This section identifies which of 8 crystals that contain silver reaches a band gap of 0.665 eV to within 0.050 eV. Each candidate is calculated in turn with PBE+D3 in Quantum ESPRESSO 7.5.

For each candidate, the mean nearest-neighbour distance from earlier calculations is given below.

```
candidate    structure  mean nearest-neighbour distance (Å)
AgCl         rock salt                                2.763
AgBi2           P6/mmm                                3.184
AgBr         rock salt                                2.871
Cs2InAgBr6       Fm-3m                                2.977
Cs2AgSbCl6       Fm-3m                                2.902
AgI          rock salt                                3.033
CsKAgSbCl6       F-43m                                2.881
CsRbInAgBr6      F-43m                                2.963
```

Earlier results for crystals that contain silver link a larger mean nearest-neighbour distance to a smaller band gap in most cases, and the candidates are chosen accordingly.

AgI is calculated first and gives a band gap of 0.598 eV. The value is too low. We therefore turn to CsRbInAgBr6, whose mean nearest-neighbour distance is smaller at 2.963 Å, and obtain 0.154 eV. The result for CsRbInAgBr6 does not follow the expected trend and moves away from the target. The mean nearest-neighbour distance is therefore not the sole influence, and further candidates are calculated. To raise the result, we select AgBr, with a smaller mean nearest-neighbour distance of 2.871 Å. Its value is 0.672 eV. The search is thus complete after three runs, with this crystal as the result.